We search 12 films with (11-20) faces that contain silver for one with a work function of 4.49 eV, give or take 0.04 eV, running PBEsol in the unnamed plane-wave code for one candidate at a time.

The table lists the mean nearest-neighbour distance of every candidate, taken from earlier calculations.

\begin{tabular}{lrrr}
\hline
candidate & crystal structure & film & mean nearest-neighbour distance (Å) \\
\hline
Ba2Ag2BiP(11-20) & P-6m2 & 7.1 Å & 2.8201 \\
BaAgBi(11-20) & P6\_3/mmc & 7.4 Å & 3.0038 \\
Al2CuAg(11-20) & P-6m2 & 5.7 Å & 2.4910 \\
CoCu2Ag(11-20) & P-6m2 & 6.5 Å & 2.4429 \\
Ag6TeO6(11-20) & R-3 & 5.1 Å & 2.0436 \\
Al3Cu3Ag(11-20) & R3m & 6.9 Å & 2.5421 \\
CoAg(11-20) & WC type & 9.3 Å & 2.4506 \\
Li4Ag2PbBi(11-20) & R3m & 7.1 Å & 2.7263 \\
In2AgAuO4(11-20) & P-6m2 & 8.2 Å & 2.0553 \\
CoAgO2(11-20) & P6\_3/mmc & 5.7 Å & 1.8913 \\
Mg2Al21Ag5(11-20) & – & 10 Å, Mg at the surface & 2.7445 \\
Y4InAgHg2(11-20) & R-3m & 5.2 Å & 3.0072 \\
\hline
\end{tabular}

Among films with (11-20) faces that contain silver, a larger mean nearest-neighbour distance mostly goes with a smaller work function, according to earlier results. The search uses this to pick candidates.

The calculation for Li4Ag2PbBi(11-20), our first pick, gives 4.00 eV. We need a higher value and turn to CoCu2Ag(11-20), with a smaller mean nearest-neighbour distance of 2.4429 Å. It returns 4.48 eV. This is the crystal we want, and the search ends.